Among 12 crystals of three elements, one with an elastic constant C33 of 373 GPa, within 10 GPa, was sought. Each candidate was calculated in turn with PBEsol in the unnamed plane-wave code. For each candidate the mean nearest-neighbour distance was known from earlier calculations, as listed in the following table.

```
candidate,structure,mean nearest-neighbour distance (Å)
TiV2C2,R-3m,2.0234
In3SbP2,I-4m2,2.6085
NbAlC,R3m,2.0896
ZnAl2Te4,P-42m,2.6383
InNiSn,I4/mmm,2.6888
LaSc2N3,P-3m1,2.3303
LaAuPb,P6_3mc,2.9730
Na3CrI6,P-31c,2.8521
Si4GeC5,I-4,1.8937
Ti2CuAg,P4mm,2.6603
Ti2CuRu,P4mm,2.5610
TiNb2Ru3,P4/mmm,2.6757
```

The candidates were ordered using earlier results for crystals of three elements: in those, a larger mean nearest-neighbour distance mostly meant a lower elastic constant C33.

TiNb2Ru3 came first and gave an elastic constant C33 of 324 GPa.

Too low, so the search moved to a smaller mean nearest-neighbour distance, choosing Ti2CuRu at 2.5610 Å. It gave 246 GPa.

With Ti2CuRu, the result moved away from the target despite its mean nearest-neighbour distance. The rule of thumb did not hold here, and the search went on. Since the value fell short of the target, LaSc2N3, with its smaller mean nearest-neighbour distance of 2.3303 Å, was taken next, giving 374 GPa.

The crystal sought had been found, after three runs.